Among 11 mercury-doped crystals, one is sought whose substitution energy equals 3.30 eV, to within 0.10 eV. Candidates are calculated one after another with MACE-MPA-0+D3(BJ), using MACE 0.3.16. Previous calculations have established the change in volume per atom of each candidate, and these values are summarized in the table.

| candidate | crystal structure | defect | change in volume (%) |
|---|---|---|---|
| AlAgS2 | P3m1 | Hg-doped, cell of 36 atoms | 2.6 |
| Al4AsP3 | Amm2 | Hg-doped, cell of 32 atoms | 1.7 |
| GaInAs2 | R3m | Hg-doped, cell of 28 atoms | -0.2 |
| Ga5InN6 | P3m1 | Hg-doped, cell of 36 atoms | 2.3 |
| InP | zinc blende | Hg-doped, cell of 32 atoms | -0.4 |
| Al2In3As5 | R3m | Hg-doped, cell of 40 atoms | -0.1 |
| AlGaH6 | Imma | Hg-doped, cell of 32 atoms | 6.4 |
| CdTe | P3_121 | Hg-doped, cell of 24 atoms | 0.0 |
| Ga4In2AsP5 | Cm | Hg-doped, cell of 24 atoms | -0.1 |
| GaAlAs2 | P3m1 | Hg-doped, cell of 36 atoms | 1.3 |
| LiGaS2 | R3m | Hg-doped, cell of 28 atoms | 1.8 |

In mercury-doped crystals, a larger change in volume per atom has usually been associated with a higher substitution energy. This observation, limited to mercury-doped crystals, guides the order in which candidates are examined.

Starting with Hg-doped Ga4In2AsP5, the calculated substitution energy amounts to 0.80 eV.

This result is too low, so a crystal with a larger change in volume per atom is taken next: Hg-doped AlAgS2, whose change in volume per atom is 2.6 %. It gives 3.35 eV.

With this value the search is complete, as this crystal meets the requirement.